The task is to find, among 13 films that contain magnesium, one with a surface energy of 1.033 J/m² to within 0.070 J/m². Candidates are calculated one by one with PET-MAD-S 1.6+D3(BJ) in UPET.

The mean nearest-neighbour distance of each candidate is known from earlier calculations and is listed below.

| candidate | crystal structure | film | mean nearest-neighbour distance (Å) |
|---|---|---|---|
| MgSiO3(10-11) | R-3 | 15.6 Å | 1.7803 |
| MgCd3O4(010) | Amm2 | 13.0 Å | 2.0447 |
| MgHg2Te2S(100) | Imm2 | 8.9 Å | 2.6192 |
| MgNb2S4(001) | Pnnm | 8.4 Å | 2.4096 |
| Mg2HgTe2Se(100) | Imm2 | 9.0 Å | 2.6670 |
| MgCd2O3(11-20) | P3m1 | 7.0 Å | 2.0162 |
| MgZn4SeS4(11-20) | R3m | 7.8 Å | 2.2982 |
| MgZn3Hg2O6(100) | C2 | 15.2 Å | 1.9699 |
| MgTa2O6(110) | Pmn2_1 | 8.9 Å | 1.8663 |
| MgZnO2(11-20) | P3m1 | 9.9 Å | 1.9215 |
| Mg2Ge(110) | antifluorite | 13.5 Å | 2.7081 |
| Ba2MgSO6(110) | Fm-3m | 5.5 Å | 1.9098 |
| MgSiN2(010) | Pna2_1 | 6.5 Å | 1.7660 |

For films that contain magnesium, earlier calculations indicate that the surface energy is mostly lower where the mean nearest-neighbour distance is larger. The selection of candidates follows this trend. The search begins with Mg2HgTe2Se(100), which gives 0.418 J/m². The result falls short of the target. The next candidate is therefore MgZn4SeS4(11-20), whose mean nearest-neighbour distance is smaller at 2.2982 Å, and it yields 0.613 J/m². With the result below the target, MgCd3O4(010) follows, having a mean nearest-neighbour distance of 2.0447 Å, which is smaller. Its result is 1.037 J/m². With 1.037 J/m², MgCd3O4(010) satisfies the target of 1.033 J/m², after three runs.